### Searching films with (0001) faces that contain gold for a given surface energy

We search 8 films with (0001) faces that contain gold for a surface energy of 0.64 J/m², allowing 0.01 J/m². The candidates are calculated one after another with PET-OMat-S, using UPET 0.3.1.

The mean nearest-neighbour distance of the candidates, from earlier calculations, is as follows.

```
candidate      crystal structure    film  mean nearest-neighbour distance (Å)
CuAu2(0001)                P-3m1   6.6 Å                                2.675
ScAu3(0001)             P6_3/mmc  12.0 Å                                2.881
Ag3Au(0001)             P6_3/mmc   7.2 Å                                2.925
Li2AuP(0001)            P6_3/mmc   7.8 Å                                2.530
Mg3Au(0001)                P-3c1   8.6 Å                                2.800
Ag2Au(0001)            CdI2 type  14.5 Å                                2.923
Au(0001)                     hcp   9.6 Å                                2.916
Cu3AuO2(0001)               R-3m   8.7 Å                                1.903
```

In films with (0001) faces that contain gold, as earlier results show, the surface energy is mostly higher where the mean nearest-neighbour distance is larger. This points to which candidate to take.

Our first choice is Li2AuP(0001), and its surface energy is 0.38 J/m².

The result is below the target. We therefore turn to a crystal with a larger mean nearest-neighbour distance, namely Ag3Au(0001) (2.925 Å), and obtain 0.73 J/m².

The linear estimate from the last two results is a mean nearest-neighbour distance of about 2.823 Å. Of the crystals left, Mg3Au(0001), at 2.800 Å, is nearest, and it gives 0.76 J/m².

For Mg3Au(0001), the value went the wrong way, contrary to the rule of thumb. The mean nearest-neighbour distance clearly does not decide everything, and we go on. To bring the value down, we pick a crystal whose mean nearest-neighbour distance is smaller: CuAu2(0001), at 2.675 Å. The result is 0.64 J/m².

This crystal meets the target of 0.64 J/m² within the tolerance, so it is the one we wanted.